Task: find the thickness of a film with (10-10) faces at which the mean nearest-neighbour distance of AlP (wurtzite) reaches 2.3229 Å, within 0.0020 Å. Calculations with PBEsol in VASP 6.6.1 answer this. Runs are possible only at 6.7, 10, 13.4 and 16.7 Å.

The first run, at 16.7 Å, gives 2.3402 Å. The first run already used a setting at the end of the range, and its value came out too high. That leaves only the settings on one side of it, so the next run uses 13.4 Å. It gives 2.3337 Å. Continuing in the same direction to 10 Å gives 2.3230 Å. This is close enough to 2.3229 Å. The search is complete.